Target: electron affinity of 4.391 eV, tolerance 0.030 eV, among 9 films that contain arsenic. Electron affinity is computed per candidate, using PBEsol in SIESTA 5.4.2. The crystal structures used here had been relaxed with PBE. For each candidate, band gap is already known from earlier calculations:

```
candidate,crystal structure,film,band gap (eV)
BeGeAs2(11-20),R3m,7.7 Å,0.34
Ga5Sb3As2(11-20),R3m,4.3 Å,1.21
CdPb2As2(100),Cmc2_1,4.5 Å,0.83
Al4Ga2Sb3As3(100),–,"8 Å, Sb at the surface",0.59
GaInAsN(11-20),P3m1,3.7 Å,1.38
AlGa4SbAs4(100),Imm2,8.3 Å,0.85
GaAlAs2(11-20),P3m1,10.1 Å,1.37
Al5As4P(11-20),R3m,4.0 Å,2.02
TlAs(110),zinc blende,6.7 Å,0.26
```

Earlier results on films that contain arsenic show a trend: where band gap is larger, electron affinity is mostly smaller. Candidates are chosen with this in mind.

GaInAsN(11-20) is run first and gives 3.741 eV.

This lies below the target. A crystal with a smaller band gap is tried next: Al4Ga2Sb3As3(100), at 0.59 eV. The result is 3.962 eV.

The result is below target, so TlAs(110), with a smaller band gap of 0.26 eV, is next. It gives 4.401 eV.

This crystal meets the target within tolerance. The search stops here.